For Cd2SeS (R3m), the mean nearest-neighbour distance should come to 2.618 Å, within 0.001 Å. Calculations with PBE in VASP determine the biaxial strain in the (0001) plane needed. Calculations are available only at the following settings: 0, +0.5, +1 and +1.5 %.

The search begins at +1 %, with a result of 2.614 Å.

So far the result is too low. It is known that stretching a crystal usually moves its atoms apart. The search therefore continues with +1.5 % and obtains 2.618 Å. The result is close enough to the target of 2.618 Å, and the search stops here.